**Setting pressure to reach a given density of states near the Fermi level in Fe2GeP (P-6m2)**

The pressure giving Fe2GeP (P-6m2) a density of states near the Fermi level of 0.900 states/eV per atom (within 0.004 states/eV per atom) is sought. Each run uses vdW-DF-C09 in SIESTA. Runs are available only at 0, 2.5, 5, 7.5 and 10 GPa.

At 0 GPa: 0.966 states/eV per atom. Result of the first run is above the target. That run already sat at the limit of the range, so the search can only move one way. 5 GPa gives 0.915 states/eV per atom. A line through the last two results gives about 6.5 GPa. Nearest setting is 7.5 GPa, result 0.898 states/eV per atom. The result is close enough to 0.900 states/eV per atom. Search ends.